## Screening crystals of space group P3m1 for a given minimum direct gap

This entry searches 10 crystals of space group P3m1 for one with a minimum direct gap of 2.597 eV, within 0.090 eV. Candidates are calculated one by one with PBE in GPAW.

For every candidate, the mean atomic mass is already known. It is listed below.

```
candidate    mean atomic mass (u)
Mg3ZnHg2Te6                   109
B4Sb2AsP                       49
Mg5PbTe5Se                     87
Cd3HgSe2S2                     95
SiC3                           16
MgCd3S4                        61
SrAlGeH                        47
ZnHg2Pb3Te6                   154
LuScAl2O6                      37
AlIn2P3                        58
```

For crystals of space group P3m1, earlier results indicate that the minimum direct gap is mostly smaller where the mean atomic mass is higher. The search uses this to decide which candidate to try.

The first candidate is Mg3ZnHg2Te6. Its minimum direct gap is 0.527 eV. Too low, so the search moves to a lower mean atomic mass. SiC3 has 16 u and gives 2.866 eV. Linear estimate: a mean atomic mass of about 27 u. Nearest remaining candidate: LuScAl2O6, with 37 u. Result: 2.556 eV. That matches 2.597 eV. Search done after three runs.